Calculations with r2SCAN in GPAW were used to find the strain along [100] under uniaxial stress at which the band gap of Ta2O5 (Pmmn) came to 2.606 eV, to within 0.005 eV. The calculations used structures previously relaxed with PBEsol. Runs were available for -1, -0.5, 0, +0.5 and +1 %, and only for these.

Starting at 0 %, the calculation returned 2.654 eV. The value was above the target. With one run only the direction was unknown, so -0.5 % was tried next, giving 2.679 eV.

Taking a straight line through the previous two runs, the target lay at about +0.96 %. +1 % was the nearest setting available and gave 2.609 eV. Since this met the target within the tolerance, the search was complete after three runs.